## Adjustment of biaxial strain in the (001) plane to set the mean nearest-neighbour distance of SrCoO3 (cubic perovskite)

The biaxial strain in the (001) plane is sought at which SrCoO3 (cubic perovskite) has a mean nearest-neighbour distance of 2.056 Å, with a tolerance of 0.001 Å. Calculations with PBE in the unnamed plane-wave code decide the question. Only the settings -2.4, -1.6, -0.8 and 0 % can be computed.

Run 1: at 0 %, result 2.075 Å.

The current result is too high, and stretching a crystal usually moves its atoms apart. The search therefore moves to −0.8 %. Result: 2.065 Å.

The linear estimate based on the last two runs is −1.52 %. At −1.6 %, the nearest setting available, the result is 2.056 Å.

The result lies within the tolerance, so the search ends here.